Calculations with MACE-MPA-0, run in MACE 0.3.16, are used to find the pressure that gives Si3Ge3N8 (Cc) a lattice parameter b of 13.9187 Å within 0.0200 Å. Runs can be carried out at the following settings only: 0, 5, 10 and 20 GPa.

The search begins at 5 GPa, with a result of 13.7958 Å. The value obtained is too low. Physically, pressure usually shortens the lattice parameters. The search accordingly proceeds to 0 GPa, with a result of 13.9154 Å. The target is 13.9187 Å, and this result falls within the tolerance. The search ends after two runs.